Question: at which biaxial strain in the (11-20) plane does the volume per atom of GeSn4C3 (P3m1) reach 18.40 Å³, within 0.04 Å³? We answer it with calculations using PET-MAD-S 1.6 in UPET. The available settings are -1.5, -0.75, 0, +0.75 and +1.5 %. There are no runs at any other setting.

Starting point: +0.75 %, which gives 18.76 Å³.

The value so far is too high. Since stretching a crystal usually gives it more volume, the next setting to try is 0 %, on the side that this points to. It gives 18.58 Å³.

On a straight line through the last two results, the target sits at about -0.75 %. At -0.75 %, the nearest setting, we get 18.40 Å³.

That is close enough to 18.40 Å³, within the tolerance, so the search ends after three runs.

Written out in one place, the runs above in the order they were made:

\begin{tabular}{lr}
\hline
strain (\%) & volume per atom (Å³) \\
\hline
0.75 & 18.76 \\
0 & 18.58 \\
-0.75 & 18.40 \\
\hline
\end{tabular}